I looked for the thickness of a film with (100) faces at which Sr3SiO (Pnma) has an ionisation energy of 2.54 eV, within 0.03 eV. The runs used r2SCAN+rVV10 in the unnamed code. The calculations can only be done at 3.5, 7.1, 10.6 and 14.1 Å, so those are the values to pick from.

First I tried 10.6 Å. The result was 1.96 eV. That was below the target, and one run can't show the direction. A second run at 14.1 Å gave 1.91 eV. That went the wrong way. So I tried 3.5 Å, on the other side. It gave 2.55 eV. This lies within the tolerance of the target. The search took three runs.

All runs are in the table below, first to last.

```
thickness (Å),ionisation energy (eV)
10.6,1.96
14.1,1.91
3.5,2.55
```